This entry tracks a search for the biaxial strain in the (001) plane that brings the density of LaTaO4 (Cmc2_1) to 7.80 g/cm³, within 0.01 g/cm³, using PET-MAD-S 1.6+D3(BJ) calculations in UPET. Calculations are available only at the following settings: 0, +0.5, +1 and +1.5 %.

Starting from 0 %, the first result is 7.88 g/cm³.

The value so far is too high. Since stretching a crystal usually lowers its density, the next setting to try is +1 %, which gives 7.80 g/cm³.

The search is finished: the result lies within the tolerance, reached in two runs.